Suppose we want a crystal with a density of 6.24 g/cm³, give or take 0.40 g/cm³, among 10 crystals that contain palladium. We calculate the density of the candidates one by one with r2SCAN, using the unnamed code.

Here are the candidates with their mean atomic mass, which is known in advance.

<table>
<tr><th>candidate</th><th>structure</th><th>mean atomic mass (u)</th></tr>
<tr><td>AuPd</td><td>P4/mmm</td><td>151.7</td></tr>
<tr><td>Al3Pd2</td><td>P-3m1</td><td>58.8</td></tr>
<tr><td>Ni5Pd3Si2Ge6</td><td>Pm</td><td>69.0</td></tr>
<tr><td>Cu3Pd</td><td>P6_3/mmc</td><td>74.3</td></tr>
<tr><td>LaGa3Pd2</td><td>P6/mmm</td><td>93.5</td></tr>
<tr><td>Co5Pd3Si8</td><td>Cm</td><td>52.4</td></tr>
<tr><td>PdSi4</td><td>Ccce</td><td>43.8</td></tr>
<tr><td>NiAuPd4Sn2</td><td>Pmmm</td><td>114.8</td></tr>
<tr><td>Ni3PdSi4</td><td>Pm</td><td>49.4</td></tr>
<tr><td>NiPdW2</td><td>Pmmm</td><td>133.2</td></tr>
</table>

For crystals that contain palladium, earlier results show that the mean atomic mass and the density mostly rise together, so that a higher mean atomic mass goes with a higher density. We used this trend to pick the next candidate. We begin the search with Co5Pd3Si8 and obtain a density of 6.85 g/cm³. We need to bring the value down, so the next crystal should have a lower mean atomic mass. We pick PdSi4 (43.8 u) and get 4.76 g/cm³. If the result changes linearly with the mean atomic mass through the last two points, the target lies at about 49.9 u. We therefore take Ni3PdSi4, whose mean atomic mass of 49.4 u is the closest left, and get 6.48 g/cm³. This crystal fulfils the target of 6.24 g/cm³. It is the one we were looking for, found after three runs.